# Picking a crystal with a set longitudinal speed of sound from crystals that contain indium

The aim is to find, among 16 crystals that contain indium, a crystal with a longitudinal speed of sound of 4.4 km/s within 0.1 km/s. Candidates are calculated one after another with PET-OMat-S in UPET. The known values of the mean atomic mass for all candidates are as follows.

```
candidate     structure  mean atomic mass (u)
GaInAsN            P3m1                 68.37
Y2Sc2InN5            Cm                 45.26
LaInN2           P4/mmm                 70.44
In3Sb2P            Imm2                103.16
InBAs2            P-4m2                 68.87
AlInCu2Te4          I-4                 97.41
Al3In2Bi5           R3m                135.55
Al2In4Sb3As3       P3m1                 91.94
Al2In2Sb3As        Fmm2                 90.48
InNiAu2          P4/mmm                141.86
In6CoCu2Pd3        P2/m                 99.52
YIn2N3             C2/c                 60.09
GaIn4Sb3P2          R3m                 95.62
Al2InP2N          I-4m2                 40.79
Ga5InP6            P3m1                 54.11
In4AsP3           P-43m                 78.39
```

For crystals that contain indium, earlier results suggest that the mean atomic mass and the longitudinal speed of sound tend to move in opposite directions. Candidates with a higher mean atomic mass are therefore expected to have a lower longitudinal speed of sound.

Calculating Al2InP2N first gives a longitudinal speed of sound of 6.3 km/s. The result lies above the target. The next candidate therefore has a higher mean atomic mass: Al2In4Sb3As3, at 91.94 u, which gives 4.0 km/s. Next comes In4AsP3, whose mean atomic mass of 78.39 u is closest to the linear estimate of 83.04 u. Its result is 4.5 km/s. This is the crystal that was sought, and no further candidates need to be checked.